# Finding the share of Pt replaced by Pd that gives Pt4Si3Ge (Pm) a desired volume per atom

We ask at which share of Pt replaced by Pd the volume per atom of Pt4Si3Ge (Pm) reaches 14.850 Å³, within 0.020 Å³, and answer this with PBEsol calculations in Quantum ESPRESSO. Runs are available at 0, 25, 50, 75 and 100 % and at no other settings.

At 25 %, the starting point, the result is 15.095 Å³. This is too high. We needed a second point to see which direction helps and chose 75 %, which gives 14.949 Å³. We are closer now but not there yet, so we went on to 100 % and found 14.861 Å³. This is close enough to 14.850 Å³ to satisfy the tolerance, and the search stops at this point.

All of the runs described above are summarised in the following table, in chronological order.

\begin{tabular}{lr}
\hline
share replaced (\%) & volume per atom (Å³) \\
\hline
25 & 15.095 \\
75 & 14.949 \\
100 & 14.861 \\
\hline
\end{tabular}